The uniaxial stress of Sc3GaInN5 (I4mm) as a function of the strain along [001] under uniaxial stress

This section asks which strain along [001] under uniaxial stress gives Sc3GaInN5 (I4mm) a uniaxial stress of -2.9 GPa, within 0.3 GPa. Each run is a SevenNet-0 calculation in SevenNet 0.13.0. Runs are only possible at the following settings: -1, -0.5, +0.5 and +1 %.

We start at +0.5 %, which gives 1.3 GPa. So far the value is too high. Since more stretching needs more tensile stress, the next run moves to the side that this points to, with -1 %, and gives -2.8 GPa. This is close enough to the target of -2.9 GPa, within the tolerance, and the search ends after two runs.